# A screen of films that contain magnesium by ionisation energy

The question is which of 11 films that contain magnesium has an ionisation energy of 4.09 eV, within 0.10 eV. The ionisation energy is calculated with r2SCAN in the unnamed code, one candidate at a time. The following table collects the band gap of each candidate from earlier calculations.

```
candidate	crystal structure	film	band gap (eV)
MgZn2P2(11-20)	P-3m1	3.9 Å	1.85
MgSc2GeO6(010)	P2_1/c	10.6 Å	3.62
MgO(110)	rock salt	6.0 Å	2.60
MgTe(10-10)	NiAs type	7.2 Å	2.01
SrMg2As2(11-20)	P-3m1	8.8 Å	1.70
Mg2ZnCdO4(010)	Amm2	16.0 Å	1.33
MgCdHg3S5(100)	Imm2	8.3 Å	1.43
MgWO4(010)	P2/c	5.8 Å	4.43
MgZnO2(10-10)	R-3m	4.3 Å	1.23
MgVO3(110)	Cmcm	18.6 Å	1.36
Mg2CdO3(10-10)	P-3m1	5.4 Å	0.32
```

Among films that contain magnesium, a larger band gap mostly goes with a higher ionisation energy, according to earlier results. The search uses this trend to pick the next candidate. The search opens with MgZn2P2(11-20), at 5.24 eV. This is too high, so a crystal with a smaller band gap is next: MgZnO2(10-10), with 1.23 eV. It gives 4.14 eV. This is the crystal that matches 4.09 eV, found after two runs.